HSE06@PBE calculations in GPAW 26.7.0 are used to find the strain along [100] under uniaxial stress that gives CaMgF4 (Cmmm) a minimum direct gap of 8.858 eV. A result within 0.005 eV counts as a match. All calculations start from structures that had been relaxed with PBE. Only 0, +1.2, +2.4 and +3.6 % can be used as settings.

Starting at 0 % gives a value of 8.883 eV. The first run sat at the edge of the available settings. It came out too high. Settings on only one side are left to try. The run with +2.4 % gives 8.829 eV. By a straight line through the last two results, the target lies at about +1.1 %. +1.2 % is the nearest setting that can be used. It gives 8.856 eV. This lies close enough to the target of 8.858 eV. The search stops after three runs.